We sought the strain along [0001] under uniaxial stress at which the band gap of AlBAs2 (R3m) reaches 1.696 eV, within 0.020 eV, using PBE0@PBE calculations in GPAW. Each structure had been relaxed with LDA before the present calculations. Within this study, runs can be made at -1.5, 0, +1.5 and +3 % and at no other setting.

A first calculation at +3 % results in 1.428 eV.

+1.5 % was tried next, because the first run, made at the end of the range of settings, gave a value that was too low and left candidates on one side only. It gave 1.562 eV.

At 0 %, the setting closest to the linear estimate of 0.0 %, the result is 1.696 eV.

Since this result is within the tolerance, no further runs were needed. In total, the search took three runs.